It was to be found at which strain along [001] under uniaxial stress the band gap of MgGeP2 (I-42d) comes to 2.18 eV, within 0.01 eV. For this, calculations were run with HSE06 in VASP. Before these calculations, the structures were relaxed with r2SCAN. The settings at which runs are possible are limited to 0, +0.8, +1.6 and +2.4 %.

The first run, at 0 %, gave 2.13 eV. Since the first run already used an extreme setting and its value came out too low, the search could only continue in one direction. The next run was made at +0.8 %, which gave 2.18 eV. With this result the target of 2.18 eV is reached within the tolerance, and the search was ended after two runs.